We want the share of Ni replaced by Pd that brings the lattice parameter a of CoNi3Si2Ge2 (Pm) to 5.24 Å, with a tolerance of 0.02 Å. To find it, we run calculations with PBE in GPAW at several settings. For this exercise, a calculation can be done at 0, 33.3, 66.7 and 100 %, but not in between or beyond these values.

As a starting point we take 100 %, which gives 5.62 Å. We began at one end of the range and got a value above the target. The search can only continue in one direction now. Trying 33.3 % gives 5.44 Å.

Since the last change went the right way but not far enough, the next setting is 0 %. It gives 5.25 Å. This meets the target of 5.24 Å within the tolerance, which took three runs in all.